The question was which of 10 crystals that contain aluminium had a Young's modulus of 60.82 GPa, within 8.00 GPa. The Young's modulus was calculated for one candidate at a time with SevenNet-l3i5 in SevenNet.

Values of formation energy from earlier calculations were available for all candidates and are given below.

```
candidate    structure  formation energy (eV/atom)
La2AlGaO6       P4/mmm                     -2.9609
Al3CuPt          P-3m1                     -0.6419
Zr6AlSb           C2/m                     -0.3501
NbAlO4          P2_1/c                     -2.5224
Zr10AlIn6Sn      P-31m                     -0.3520
Al3CuAg           P3m1                     -0.0732
Al8Cu2PtRu          C2                     -0.4658
AlGa3O6             R3                     -2.1136
ScAlO3             R32                     -3.1874
Y3AlF12          Im-3m                     -3.9415
```

In earlier results for crystals that contain aluminium, those with a higher formation energy tended to have a lower Young's modulus. Candidates were chosen with this in mind.

ScAlO3 was calculated first. Its Young's modulus was 247.40 GPa. Too high. The search moved to a higher formation energy and chose Al8Cu2PtRu, at -0.4658 eV/atom, which gave 58.84 GPa. This was the crystal sought, and the search ended after two runs.